### Matching a required density within a set of crystals that contain cadmium

Out of 12 crystals that contain cadmium, the search looks for one with a density of 4.5 g/cm³ ± 0.1 g/cm³. Each candidate is calculated in turn with LDA in CP2K 2026.2.

The mean atomic mass, known for all candidates, is given in the table below.

| candidate | mean atomic mass (u) |
|---|---|
| Cd6Te5Se (Cm) | 115.95 |
| Mg3Cd2O5 (Immm) | 37.77 |
| Cd2TeSe (C2/m) | 107.85 |
| Cd4SnSe5 (R-3m) | 96.32 |
| Cd2GeSnAs4 (I-4) | 89.48 |
| CdCu2SiTe4 (Aem2) | 97.25 |
| Zn3CdS4 (P4mm) | 54.60 |
| CdHg3O4 (Pm) | 97.27 |
| Cd5PbSe6 (P-3m1) | 103.59 |
| CaCdSnO3 (P4mm) | 53.20 |
| MgCdSi2P4 (I-4) | 39.60 |
| MgZn2Cd3Te6 (P31m) | 104.82 |

Among crystals that contain cadmium, a higher mean atomic mass has mostly gone with a higher density in earlier results, and the search uses this as a guide.

1. Calculated first, MgCdSi2P4 has a density of 3.2 g/cm³.
2. Too low, so the search moves to a higher mean atomic mass. Zn3CdS4, with 54.60 u, gives 4.5 g/cm³.

The result is close enough to 4.5 g/cm³, so this is the crystal that was looked for. The search took two runs.